The task is to find, among 12 films with (11-20) faces, one with a surface energy within 0.08 J/m² of 2.09 J/m². Each candidate requires a separate PBE calculation in the unnamed code.

Values of mean nearest-neighbour distance for the candidates, from earlier calculations:

| candidate | crystal structure | film | mean nearest-neighbour distance (Å) |
|---|---|---|---|
| TiNbInC(11-20) | P-6m2 | 6.3 Å | 2.297 |
| BP(11-20) | R-3m | 6.4 Å | 1.805 |
| Mg3ZnO4(11-20) | R-3m | 7.6 Å | 2.050 |
| HgZnTe2(11-20) | R3m | 11.3 Å | 2.698 |
| HfWN2(11-20) | P-6m2 | 5.9 Å | 2.097 |
| In2BSb2P(11-20) | P3m1 | 6.3 Å | 2.356 |
| GeSn4C3(11-20) | R3m | 9.4 Å | 2.244 |
| Al2GaIn2P5(11-20) | R3m | 8.0 Å | 2.395 |
| ZrTaN2(11-20) | P-6m2 | 4.6 Å | 2.046 |
| Ni2Cu5(11-20) | R-3m | 6.3 Å | 2.450 |
| Al4GaAs4P(11-20) | R3m | 8.0 Å | 2.426 |
| Nb3CN2(11-20) | P-6m2 | 6.0 Å | 2.111 |

For films with (11-20) faces, earlier results indicate that the surface energy is mostly lower where the mean nearest-neighbour distance is larger. The search uses this as a guide.

Run 1: HfWN2(11-20), 2.36 J/m².

The result exceeds the target. The next candidate has a larger mean nearest-neighbour distance: Nb3CN2(11-20) (2.111 Å), giving 2.70 J/m².

Deviation: the result for Nb3CN2(11-20) lies further from the target, although its mean nearest-neighbour distance suggested otherwise. The mean nearest-neighbour distance is not decisive by itself. The search is continued. Since the value lies above the target, TiNbInC(11-20) is chosen for its larger mean nearest-neighbour distance of 2.297 Å. It yields 2.14 J/m².

With this result the crystal matches the target of 2.09 J/m² within the tolerance, and the search stops.